The search asks which of 10 crystals of space group Pm has a band gap of 1.860 eV, within 0.100 eV. The band gap is calculated with TPSS in VASP, one candidate at a time. The geometries come from an earlier relaxation with LDA and were kept as they were for the present calculations. Each candidate's mean atomic mass was already known, and these values are collected below.

```
candidate,mean atomic mass (u)
Zn2InAgSe4,83.67
Mg3Cd4HgSe8,84.68
YAlGa2N4,38.92
Nb2W3C2N3,80.34
Si3Ge3N8,29.59
Ta3NbO10,56.84
Ge3Sn3N8,49.01
Hf3Ge3N8,61.82
HfSi2N4,41.53
YAlGa2As4,69.38
```

For crystals of space group Pm, earlier results show that the mean atomic mass and the band gap mostly move in opposite directions, with a higher mean atomic mass usually meaning a smaller band gap. This pattern guided which candidates were tried.

1. Calculating Ta3NbO10 first yields a band gap of 2.988 eV.
2. Since the value lies above the target, the search moves to a higher mean atomic mass and takes Nb2W3C2N3 (80.34 u), which yields 0.000 eV.
3. From a straight line through the previous two points, the target should correspond to a mean atomic mass of about 65.71 u. The candidate nearest to this is YAlGa2As4, with 69.38 u, which gives 0.658 eV.
4. To bring the value up, the search turns to Hf3Ge3N8, which has a lower mean atomic mass of 61.82 u. Its result is 1.539 eV.

For this search, the expected mean atomic mass lay between 56.84 u and 61.82 u, as indicated by the results so far and by the rule used to choose candidates. Since no untried candidate has a mean atomic mass in that window, the search was ended there. The closest value came from Hf3Ge3N8, at 1.539 eV.